# The strain along [001] under uniaxial stress required for a given Fermi velocity of AlFeNi2 (P4/mmm)

The aim is to establish the strain along [001] under uniaxial stress for which the Fermi velocity of AlFeNi2 (P4/mmm) lies within 0.006 ×10⁵ m/s of 3.239 ×10⁵ m/s. To this end, runs at several settings were made with PBE in VASP. Only the settings -1.5, 0, +1.5 and +3 % are accessible to calculation.

The first run, at 0 %, gives 3.161 ×10⁵ m/s. The result lies below the target. To establish which way to move, a second run is made at +1.5 %, yielding 3.192 ×10⁵ m/s.

Drawing a straight line through the two most recent results, one expects the target at roughly +3.8 %. At +3 %, the nearest setting to this, the value is 3.238 ×10⁵ m/s. This result agrees with the target of 3.239 ×10⁵ m/s within the tolerance, and the search ends after three runs.